The aim is to find the biaxial strain in the (100) plane at which the band gap of B2SbAs (P-4m2) reaches 0.60 eV, within 0.01 eV. Calculations with PBEsol in Quantum ESPRESSO 7.5 are used to answer this. Calculations are available only at the settings 0, +1, +2 and +3 %.

The first run, at 0 %, gives 0.74 eV. First run: extreme setting, value too high. Only the settings on one side remain, so +2 % comes next. Result: 0.60 eV. Since this value is within the tolerance of the target value, no further runs are needed.